Among 10 crystals of 5 elements, the one with a band gap of 2.66 eV, within 0.20 eV, is sought. The band gap is calculated for one candidate at a time, with HSE06@PBE in GPAW 26.7.0. A separate method, PBEsol, was used earlier to relax the structures. The table below gives the known mean atomic mass of every candidate.

```
candidate            mean atomic mass (u)
Ba2ZrHfAg4O8 (P-1)                  68.99
MgGaInSnN4 (Pm)                     47.95
K2SiSnCO7 (P2_1/m)                  29.08
CsBe2BO3F2 (R32)                    27.53
YAl2Ga2InN6 (Cm)                    40.10
RbKY2Cd2As4 (Cm)                    82.69
Li2GeSnN2O2 (Pc)                    33.15
Ga5InSb2AsP3 (Pm)                   72.90
CsRbRe2N4F4 (C2)                    60.23
Cs2LiIrC6N6 (Fm-3m)                 38.82
```

The choice is guided by earlier results for crystals of 5 elements. In these, a higher mean atomic mass mostly went with a smaller band gap. The first choice is Li2GeSnN2O2, with a result of 3.62 eV. Too high a value is found. Next comes YAl2Ga2InN6, whose mean atomic mass is higher, at 40.10 u. The result is 2.75 eV. With this crystal, the search is complete after two runs.